Here we have 15 crystals of space group R-3m, and we want the one whose minimum optical phonon frequency is 58.10 cm⁻¹, give or take 4.00 cm⁻¹. The minimum optical phonon frequency of each candidate gets calculated with PET-OMAD-S+D3(BJ) in UPET, one after the other. Earlier calculations have the bulk modulus for all the candidates, listed below.

\begin{tabular}{lr}
\hline
candidate & bulk modulus (GPa) \\
\hline
ZnSiN2 & 265.1 \\
Sc5Al2N7 & 227.1 \\
SiGe5N8 & 256.1 \\
YInN2 & 171.7 \\
Y2ScGaN4 & 188.1 \\
YScAl2N4 & 216.5 \\
Sc6AlN7 & 223.0 \\
ScInN2 & 201.6 \\
Sc6GaN7 & 215.7 \\
ScAl2GaN4 & 236.8 \\
Sb2Se3 & 49.5 \\
Sb2S3 & 47.5 \\
Si3Ge3N8 & 270.1 \\
YSc6N7 & 198.7 \\
Sc3In2N5 & 198.7 \\
\hline
\end{tabular}

Here is what guides the choice: among crystals of space group R-3m, a higher bulk modulus mostly goes with a higher minimum optical phonon frequency, going by earlier results.

We start with SiGe5N8, whose minimum optical phonon frequency comes out as 153.79 cm⁻¹. The value is too high. A crystal with a lower bulk modulus is taken next, Sb2Se3 (49.5 GPa), and gives 55.43 cm⁻¹. Here we have it: this crystal is the one we wanted.